To find where the minimum direct gap of AlGa3O6 (Cm) equals 2.80 eV within 0.02 eV, we vary the pressure and calculate each setting with PBEsol in ABINIT. We compute this quantity only at 0, 3, 6, 9 and 12 GPa.

At 0 GPa, the calculation yields 2.67 eV.

Because the first run sits at an extreme setting and its value falls short of the target, every remaining candidate lies on one side. The next run uses 6 GPa and yields 2.90 eV.

A linear estimate from the last two runs puts the target near 3.4 GPa, so we run at 3 GPa, the closest available setting, and obtain 2.79 eV.

This result lies within the tolerance, and the search ends.

The runs appear below in the sequence in which we performed them.

```
pressure (GPa)  minimum direct gap (eV)
0                                  2.67
6                                  2.90
3                                  2.79
```